Setting the uniaxial stress of Zn2PbBi (Pm) by variation of strain along [001] under uniaxial stress

At which strain along [001] under uniaxial stress does the uniaxial stress of Zn2PbBi (Pm) reach −0.4 GPa, within 0.1 GPa? This is determined by calculations with PBE in GPAW 26.7.0. The available settings are limited to -1.6, -0.8, +0.8 and +1.6 %.

At +0.8 %, 0.3 GPa is obtained.
The value so far is too high. Since more stretching needs more tensile stress, the next setting was taken on the side this indicates: −1.6 %, which gave −0.8 GPa.
The last two runs, joined by a straight line, put the target near −0.73 %. At −0.8 %, the nearest available setting, −0.4 GPa is obtained.
This meets the target of −0.4 GPa within the tolerance. No further runs were made.